Problem: find a crystal among 14 crystals that contain silicon with a band gap of 4.469 eV, within 0.200 eV. Method: calculate the band gap with HSE06@PBE in GPAW 26.7.0, candidate by candidate. The crystal structures were relaxed beforehand with r2SCAN.

The following table gives the known mean atomic mass for each candidate.

| candidate | structure | mean atomic mass (u) |
|---|---|---|
| Si3Sn | R3m | 50.74 |
| SrGaSiH | P3m1 | 46.61 |
| SiGeO4 | P6_3 | 27.45 |
| SiGe2 | C222_1 | 57.78 |
| BeSiN2 | Pmn2_1 | 16.28 |
| Si7Ge | Amm2 | 33.65 |
| SiGeO4 | Pc | 27.45 |
| Zn4SiGeO8 | P3m1 | 35.02 |
| K6Au2Si3Ge5 | Pm | 67.25 |
| SiGeSn2O8 | C2 | 38.84 |
| SiGe2SnO8 | Imm2 | 35.00 |
| SiSn3O8 | C2/m | 42.68 |
| ZrSi5Ge2C4 | R3 | 35.41 |
| Si2SnN4 | P2_1/m | 32.99 |

In crystals that contain silicon, as earlier results show, the band gap is mostly smaller where the mean atomic mass is higher. This points to which candidate to take.

The first candidate is SiGeO4 (P6_3), with a band gap of 6.368 eV. The result is above the target. We therefore turn to a crystal with a higher mean atomic mass, namely SiGeSn2O8 (38.84 u), and obtain 4.479 eV. Its value matches the target of 4.469 eV within the tolerance, and the search stops after two runs.